**Which of the crystals that contain indium has the wanted minimum direct gap**

The search covers 10 crystals that contain indium and seeks a minimum direct gap of 0.9 eV, within 0.1 eV. Each step is one PBE calculation in SIESTA 5.4.2. The table lists the known mean atomic mass of each candidate.

```
candidate,structure,mean atomic mass (u)
In2PCl,Pmn2_1,74
Zn4GaInO7,P6_3/mmc,43
AlInBN3,P2_1,32
YAl2InN4,Pmm2,39
NaInO2,P6_3/mmc,42
ScAl2InN4,Pmm2,34
InP,R-3m,73
In4AsP3,Amm2,78
AlIn3AsP3,Pm,67
Sc2GaInO6,P-3m1,37
```

Guide: among crystals that contain indium, earlier results link a higher mean atomic mass with a smaller minimum direct gap in most cases.

The search starts with In2PCl, which gives 0.5 eV. The result is below the target. A lower mean atomic mass is needed, so AlIn3AsP3 (67 u) comes next and gives 0.9 eV. The search is over: this is the crystal sought. Total: two runs.